### Looking through crystals that contain antimony for the right mean nearest-neighbour distance

Here is how I searched 9 crystals that contain antimony for a mean nearest-neighbour distance of 2.13 Å, to within 0.03 Å. Each candidate was calculated separately with PET-MAD-S 1.6 in UPET 0.3.1.

These are the candidates, each with its known mean atomic mass:

| candidate | structure | mean atomic mass (u) |
|---|---|---|
| GaSbP2 | P-4m2 | 63.4 |
| Ge4Sb2IBr | Cm | 92.6 |
| TaSbC2 | P3m1 | 81.7 |
| RbK2SbCl6 | Fm-3m | 49.8 |
| AlGa3Sb2As2 | Cm | 78.7 |
| In10SbAs6P3 | P1 | 90.6 |
| AgSb3 | Cu3Au type | 118.3 |
| KSbO3 | R-3 | 41.8 |
| Al2In4SbAs5 | Cm | 84.1 |

Among crystals that contain antimony, a higher mean atomic mass has mostly gone with a larger mean nearest-neighbour distance in earlier results. I let that steer which candidate to try.

For In10SbAs6P3, my first calculation, I got 2.60 Å.

The result exceeded the target, and a candidate with a lower mean atomic mass was chosen, GaSbP2 at 63.4 u. This gave 2.46 Å.

That was too high. I tried KSbO3 next, with a mean atomic mass of 41.8 u, which is lower, and found 2.12 Å.

That makes this the crystal I was after, matching 2.13 Å closely enough.